## Searching among crystals of space group R3m for a crystal with a chosen band gap

Which of 14 crystals of space group R3m has a band gap of 3.169 eV, to within 0.100 eV? The band gap is calculated for one candidate after another with PBE in FLEUR MaX-R8.1. Before these calculations, all structures were relaxed with PBEsol. Below, each candidate is listed with its known mean atomic mass.

```
candidate  mean atomic mass (u)
AlTlAsP                   84.31
AlInP2                    50.94
GeSnPCl                   64.44
BaSrTi2O6                 41.67
B2PN                      16.65
MgSc2O4                   25.46
Hg2SeS                   128.05
Ag3Au3Sn2                143.99
TiWCN                     64.43
AlBN2                     16.45
SrTiO3                    36.70
Ga2CS                     45.88
Cd2AsI                   106.66
CdHgSeS                  106.01
```

For crystals of space group R3m, earlier results indicate that band gap mostly falls where mean atomic mass is higher. The search uses this to pick candidates. For the first candidate, GeSnPCl, the band gap comes out at 0.000 eV. The value lies below the target. A candidate with a lower mean atomic mass is needed. AlBN2, at 16.45 u, gives 3.123 eV. With this result the crystal that was looked for has been found.